# Selecting from crystals of space group P-1 that contain phosphorus by shear modulus

We searched 8 crystals of space group P-1 that contain phosphorus for one with a shear modulus of 50 GPa, to within 1 GPa. Candidates were calculated one after the other with MACE-MPA-0 in MACE 0.3.16. The table below gives the formation energy for each candidate, as obtained in earlier calculations.

```
candidate,formation energy (eV/atom)
In2PO5,-2.016
BiSbP2O10,-1.788
Sr2ZrHfP4,-1.054
ZrHfCoP,-0.945
ZnAgP2HO7,-1.856
CoCuP4,-0.206
LiZnP2HO7,-2.141
CoCuAs2P2,-0.124
```

In earlier results for crystals of space group P-1 that contain phosphorus, the formation energy and the shear modulus mostly rise together, so that a higher formation energy goes with a higher shear modulus. We use this to pick candidates.

The search begins with In2PO5. Its shear modulus is 45 GPa.

Since the result is too low, we moved to a higher formation energy and calculated BiSbP2O10 (-1.788 eV/atom), obtaining 38 GPa.

Here the rule of thumb does not hold: BiSbP2O10 moves the result away from the target. Other factors besides the formation energy evidently matter, and the search continues. Since the result is too low, we moved to a higher formation energy and calculated Sr2ZrHfP4 (-1.054 eV/atom), obtaining 49 GPa.

The search is complete: this is the crystal being looked for.